In this exercise, the strain along [100] under uniaxial stress is varied until the volume per atom of Si2SnO6 (C2) equals 14.04 Å³ within 0.01 Å³. The values are calculated with MACE-MPA-0+D3(BJ) using MACE. Calculations are available only at the following settings: -1, -0.5, 0, +0.5 and +1 %.

At 0 %, the initial run gives 14.08 Å³. As the value found so far is too high and stretching a crystal usually gives it more volume, the search continues with -1 %. The result at this setting is 14.01 Å³.

A linear estimate from the last two results places the target near -0.57 %. We therefore run at -0.5 %, the nearest setting available, and obtain 14.05 Å³. This lies within the tolerance of the target, and the search ends here after three runs.

The table that follows records each of the preceding runs, listed in the order in which they were carried out.

```
strain (%)  volume per atom (Å³)
0                          14.08
-1                         14.01
-0.5                       14.05
```